For LaMn2Si2 (I4/mmm), a density of 5.702 g/cm³ is wanted, within 0.009 g/cm³. The strain along [110] under uniaxial stress that gives it is found from MACE-MPA-0 calculations in MACE 0.3.16. Runs are possible only at 0, +1.5, +3 and +4.5 %.

First, +3 % is tried. It gives 5.731 g/cm³. +4.5 % is chosen next. The reason is that the current value is too high and stretching a crystal usually lowers its density. The run at +4.5 % gives 5.686 g/cm³. No setting meets the tolerance. The target of 5.702 g/cm³ lies between the results of +3 % and +4.5 %, which are neighbours among the available settings. Neither result is close enough. The nearest is obtained with +4.5 %, at 5.686 g/cm³. A straight line between the two results reaches the target at about +4.0 %.